### Matching a target maximum zone-centre phonon frequency without LO shift among crystals that contain sodium

Calculations with SevenNet-0, run in SevenNet, are made one candidate at a time to find which of 10 crystals that contain sodium reaches a maximum zone-centre phonon frequency without LO shift of 617 cm⁻¹, within 30 cm⁻¹.

The table lists the bulk modulus of each candidate, taken from earlier calculations.

| candidate | bulk modulus (GPa) |
|---|---|
| Na5Br4F (I4/mmm) | 23.2 |
| CsNaPb2F6 (R3) | 30.9 |
| Na2YTe2F (Cmmm) | 30.5 |
| Na2Sn2O3 (R-3m) | 27.8 |
| Na6BiSb (P-6m2) | 16.9 |
| NaLiTa2O6 (Pmm2) | 153.7 |
| Na3BrCl2 (P-6m2) | 21.3 |
| NaCrTe2 (R-3m) | 33.5 |
| Na2GaBC2 (P-6m2) | 83.5 |
| NaBiTeSe (R3m) | 29.4 |

Among crystals that contain sodium, a higher bulk modulus mostly goes with a higher maximum zone-centre phonon frequency without LO shift, according to earlier results. The search uses this to choose the next candidate. First in line is Na2YTe2F, with a calculated value of 162 cm⁻¹. Since the value is too low, we turn to NaLiTa2O6, with a higher bulk modulus of 153.7 GPa. The result is 846 cm⁻¹. The result lies above the target. The next candidate therefore has a lower bulk modulus: Na2GaBC2, at 83.5 GPa, which gives 798 cm⁻¹. Since the value is too high, we turn to NaCrTe2, with a lower bulk modulus of 33.5 GPa. The result is 207 cm⁻¹. The search ends here without a match. From the results so far and the rule that guided the search, the wanted crystal should have a bulk modulus between 33.5 GPa and 83.5 GPa, but none of the untried candidates falls in that range. The closest result came from Na2GaBC2, at 798 cm⁻¹.